Find one of 15 mercury-doped crystals whose change in volume per atom is 2.82 %, within 0.20 %. You compute the candidates one after another using PBE in the unnamed code.

For each candidate we already know the distance to the site's neighbours from previous calculations, as the table shows.

```
candidate    crystal structure                                                               defect  mean distance to neighbours (Å)
Al2Ga3In3N8                 Cm                                           Hg-doped, cell of 32 atoms                           2.2694
Ga2MoO6               P4_2/mnm                                           Hg-doped, cell of 36 atoms                           2.2341
ZrHfAl4C5                  R3m                                           Hg-doped, cell of 33 atoms                           2.2682
AlGaIn2P4                 P3m1                                           Hg-doped, cell of 32 atoms                           2.5564
AuPS4                      I-4                                           Hg-doped, cell of 24 atoms                           2.5892
Li2ZrTeO6                   R3                                           Hg-doped, cell of 40 atoms                           2.1821
Zn4Cd2Te3S3                 Cm                                           Hg-doped, cell of 36 atoms                           2.6979
Mg2AgPd                   Cmmm  Hg-doped, +1.2% biaxial strain in the (110) plane, cell of 32 atoms                           3.1012
Zn2Al5                    C2/m                                           Hg-doped, cell of 35 atoms                           2.9301
In                         hcp                                           Hg-doped, cell of 36 atoms                           3.3755
Al2In5AsP6                Imm2                                           Hg-doped, cell of 28 atoms                           2.5810
Ga3InAs4                  Amm2                                           Hg-doped, cell of 32 atoms                           2.6137
ScGaO3                      Cm                                           Hg-doped, cell of 30 atoms                           2.3588
GaInAsP                     Cm                                           Hg-doped, cell of 36 atoms                           2.5681
AlGaIn2O6                   R3                                           Hg-doped, cell of 40 atoms                           2.2629
```

The choice follows a trend from earlier results for mercury-doped crystals. Where the distance to the site's neighbours is larger, the change in volume per atom is mostly smaller. The search begins with Hg-doped In. The calculation yields a change in volume per atom of -0.24 %. Since the value falls short of the target, Hg-doped Ga3InAs4 comes next, with a smaller distance to the site's neighbours of 2.6137 Å. It gives -0.16 %. That is too low, so the next candidate has a smaller distance to the site's neighbours: Hg-doped Li2ZrTeO6, with 2.1821 Å. It gives 4.30 %. Joining the last two results by a straight line, you expect the target at a distance to the site's neighbours of about 2.3253 Å. You pick Hg-doped ScGaO3, at 2.3588 Å, and get 2.78 %. The value is close enough to 2.82 %, so this crystal is the answer.